A band gap of 1.61 eV, within 0.06 eV, is looked for among 9 crystals of space group Cm. Candidates are calculated singly with PBEsol+D3(BJ) in SIESTA. The calculations were done on structures that had previously been relaxed with r2SCAN. The table below gives the known mean atomic mass of every candidate.

| candidate | mean atomic mass (u) |
|---|---|
| Ga5As4P | 67.93 |
| Al3B5N8 | 15.44 |
| Al2GaInN4 | 36.82 |
| AlIn2BP4 | 48.92 |
| AlIn2BN4 | 40.43 |
| In2CdSnAs3P | 89.56 |
| AlIn2BSb4 | 94.31 |
| AlIn2BAs4 | 70.89 |
| In5As4P | 90.48 |

For crystals of space group Cm, earlier results indicate that the band gap is mostly smaller when the mean atomic mass is higher. This trend was applied when selecting candidates.

First, In2CdSnAs3P is tried, giving 0.00 eV.

The value lies below the target, and a candidate with a lower mean atomic mass is taken: AlIn2BP4 (48.92 u), which gives 0.26 eV.

Since the value is too low, a lower mean atomic mass is looked for. Al3B5N8 (15.44 u) is chosen and gives 3.16 eV.

Following a straight line through the last two results, a mean atomic mass of about 33.33 u should fit. Al2GaInN4, with 36.82 u, is the nearest remaining and gives 1.58 eV.

With this, the sought crystal is found, and no further candidates were calculated.